**Finding the share of Ti replaced by Sn at which BaTiO3 (R3m) reaches a target lattice parameter c**

At what share of Ti replaced by Sn does BaTiO3 (R3m) reach a lattice parameter c of 7.0970 Å, within 0.0080 Å? Calculations with PBE in VASP 6.6.1 can answer that, as follows. The set of settings is fixed at 0, 25, 50, 75 and 100 %, and runs outside that set are not possible.

Starting at 75 %, the calculation gives 7.1875 Å. That is too high, and from one run alone it is not clear which way to go, so a second run is made at 100 %. It gives 7.2544 Å. From a straight line through the two most recent results, the target should be at about 41 %. The run at 50 %, as close as possible to that, gives 7.1553 Å.

Fitting a straight line to the last two runs gives roughly 21 %. Taking the nearest available setting, 25 %, the result is 7.1193 Å. A linear estimate based on the last two runs suggests 10 %. The closest setting is 0 %, and the calculation there gives 7.0970 Å. This result is close enough to 7.0970 Å, and the search ends after five runs.